### Dependence of the volume per atom of GaAlN2 (P-4m2) on the strain along [001] under uniaxial stress

This section determines the strain along [001] under uniaxial stress that brings the volume per atom of GaAlN2 (P-4m2) to 10.880 Å³, to within 0.005 Å³, using PBEsol as implemented in VASP. Calculations are available only at the settings -3, -2, -1 and 0 %.

At 0 %, the first calculation yields 10.915 Å³. The value so far is too high. Since stretching a crystal usually gives it more volume, the next run used -1 %, which gave 10.883 Å³. That result is within the tolerance, and the search is complete after two runs.